Search for a target elastic constant C44 among crystals that contain fluorine

This section searches 14 crystals that contain fluorine for a crystal with an elastic constant C44 of 27 GPa, allowing a deviation of 1 GPa. Calculations with PBEsol in VASP 6.6.1 are carried out for one candidate after another.

Earlier calculations give the volume per atom of each candidate, as listed in the following table.

| candidate | structure | volume per atom (Å³) |
|---|---|---|
| K2GaAgF6 | Fm-3m | 15.4 |
| KFeF3 | cubic perovskite | 13.6 |
| BaSrF4 | R-3m | 17.6 |
| LaOF | R-3m | 15.5 |
| CsNbF6 | R-3 | 18.3 |
| KSbF6 | Fm-3m | 23.2 |
| CsPbF3 | cubic perovskite | 22.3 |
| BaCuF3 | cubic perovskite | 14.7 |
| CsSrF3 | cubic perovskite | 21.4 |
| Cs2AlAgF6 | Fm-3m | 16.2 |
| LiBiF6 | R-3 | 13.6 |
| CaHF | P4/nmm | 13.2 |
| CsMoF3 | cubic perovskite | 15.7 |
| K2NaAlF6 | Fm-3m | 13.4 |

Earlier results for crystals that contain fluorine show that those with a larger volume per atom mostly have a lower elastic constant C44. This guides the choice of candidates.

Starting with CsNbF6, the search obtains an elastic constant C44 of 4 GPa.

The result lies below the target, so the search turns to CaHF, whose volume per atom of 13.2 Å³ is smaller. Its calculated value is 32 GPa.

Since the result is above the target, a crystal with a larger volume per atom is chosen next. This is BaCuF3, whose volume per atom is 14.7 Å³, and its result is 1 GPa.

The last two results, joined by a straight line, indicate a volume per atom of about 13.4 Å³. The next candidate is therefore K2NaAlF6, whose volume per atom of 13.4 Å³ is closest, and the calculation gives 27 GPa.

This is close enough to the target of 27 GPa, and the search among the crystals ends here.